**Screening crystals that contain germanium for a specified minimum direct gap**

For 16 crystals that contain germanium, the aim was to find one with a minimum direct gap of 1.829 eV, within 0.200 eV. The minimum direct gap was obtained one candidate at a time, with HSE06@PBE in GPAW 26.7.0. The crystal structures had been relaxed with PBE before these calculations were made. Below, each candidate is given with its mean atomic mass, which was known in advance.

| candidate | mean atomic mass (u) |
|---|---|
| WGeO5 (I4mm) | 48 |
| ZrGeO3 (P4mm) | 42 |
| SiGePbN4 (Pm) | 52 |
| Ge3PbTe2SeS (Pm) | 99 |
| Si2GeC3 (P3m1) | 27 |
| Hf5GeN8 (R-3m) | 77 |
| SiGeO4 (P2/c) | 27 |
| ZrSiGe2O8 (P3) | 33 |
| Si4Ge (C2/m) | 37 |
| Li2GeO3 (Cmc2_1) | 22 |
| SiGeSnO6 (P2) | 35 |
| SiGeO4 (P6_3) | 27 |
| CsGeCl3 (cubic perovskite) | 62 |
| ZrHfGe2O8 (I-4m2) | 45 |
| Si2GeSn3N8 (Pm) | 43 |
| Si3Ge3N8 (R3) | 30 |

The candidates were chosen with the help of earlier results for crystals that contain germanium, in which a higher mean atomic mass mostly goes together with a smaller minimum direct gap.

The first candidate taken was Si2GeC3, and its minimum direct gap came out as 3.521 eV. To bring the result down, WGeO5 was taken next, as its mean atomic mass of 48 u is higher. It gave 4.012 eV. The rule of thumb did not hold for WGeO5: its result lies further from the target. So more than the mean atomic mass counts, and further candidates were calculated. To bring the result down, CsGeCl3 was taken next, as its mean atomic mass of 62 u is higher. It gave 1.699 eV. This crystal is therefore the one that was looked for, and the search was ended there.